This section records a search among 10 crystals that contain indium for one with a minimum direct gap of 2.31 eV, within 0.05 eV. Each candidate was calculated in turn with AM05 in Quantum ESPRESSO. The structures used here were relaxed beforehand with PBEsol.

The mean atomic mass of each candidate is already known and is listed below.

| candidate | structure | mean atomic mass (u) |
|---|---|---|
| ScInN2 | Pm | 46.9 |
| GaIn2B3N6 | Cm | 34.7 |
| YAl2InO6 | R32 | 35.4 |
| ScGaIn2N4 | R3m | 50.0 |
| MgGaInO4 | R3m | 39.0 |
| Sc3In5N8 | Cmm2 | 51.3 |
| GaInB2N4 | P2/m | 32.8 |
| LiInAsCl | R3m | 58.0 |
| Y2GaInO6 | R3 | 45.8 |
| AlInS3 | P6_3/mmc | 47.6 |

For crystals that contain indium, earlier results indicate that a higher mean atomic mass mostly goes with a smaller value of minimum direct gap, and I chose the candidates with this in mind.

I started with ScGaIn2N4, which gives 1.26 eV. Since the result is too low, the next candidate has a lower mean atomic mass. I chose MgGaInO4 (39.0 u), which gives 2.25 eV. The linear estimate from the last two results is a mean atomic mass of about 38.3 u. Among the remaining crystals, YAl2InO6 with 35.4 u is nearest, and its result is 2.29 eV. This crystal meets the target of 2.31 eV, and I ended the search here.